At which pressure does the mean nearest-neighbour distance of BaNi2As2 (I4/mmm) reach 2.5102 Å, within 0.0040 Å? PBEsol calculations in GPAW answer this. Calculations are available only at the following settings: 0, 4, 8 and 16 GPa.

Starting at 0 GPa, the value comes out as 2.5464 Å.

The result is too high, and because pressure usually brings the atoms closer together, the next setting is 4 GPa. It yields 2.5196 Å.

The direction was right and the distance too short. At 8 GPa, the value is 2.5014 Å.

No available setting meets the target of 2.5102 Å. The results for the neighbouring settings 4 GPa and 8 GPa bracket it, but neither lies within the tolerance. The closest is 8 GPa, with 2.5014 Å. A straight line between the two results reaches the target at about 6.1 GPa.